Finding a target band gap among crystals of space group P-43m

Which of 12 crystals of space group P-43m has a band gap of 2.057 eV, within 0.080 eV? We calculate the band gap one candidate at a time with r2SCAN in VASP. We start from the formation energy of the candidates, which earlier calculations provide and the following table shows.

| candidate | formation energy (eV/atom) |
|---|---|
| Al4Sb3N | −0.234 |
| Cd3PbTe4 | −0.455 |
| In4SbAs3 | −0.336 |
| Al4As3P | −0.657 |
| Si3Ge5 | 0.013 |
| Ga4Sb3N | −0.012 |
| Ge7C | 0.306 |
| Ga4As3P | −0.469 |
| AlCuF4 | −2.752 |
| Li4SO | −1.466 |
| Si4Ge3C | 0.206 |
| B4As3P | −0.193 |

Among crystals of space group P-43m, a higher formation energy mostly goes with a smaller band gap, according to earlier results. This guides our choice of candidates.

A first calculation for Ga4As3P yields 1.249 eV. The result falls short of the target. Next comes Li4SO, whose formation energy is lower at −1.466 eV/atom, and it yields 3.263 eV. Fitting a straight line to the last two results places the target at a formation energy of about −0.869 eV/atom. Al4As3P, at −0.657 eV/atom, is the closest of those left, and its result is 1.691 eV. After three runs, the search stops short of the target of 2.057 eV. Together, the rule and the results place the formation energy between −1.466 eV/atom and −0.657 eV/atom, but no untried candidate lies in that interval. Al4As3P comes closest, at 1.691 eV.